I looked for the strain along [111] under uniaxial stress at which the uniaxial stress of Ge (diamond) hits -3.033 GPa (tolerance 0.300 GPa), using PBEsol in Quantum ESPRESSO. Runs are only available at -2.4, -1.2, +1.2 and +2.4 %.

The first run, at +1.2 %, gives 1.580 GPa. More stretching needs more tensile stress. With the current value too high, that points to -2.4 %, and the run there gives -3.127 GPa. That is within the tolerance, so the search stops here.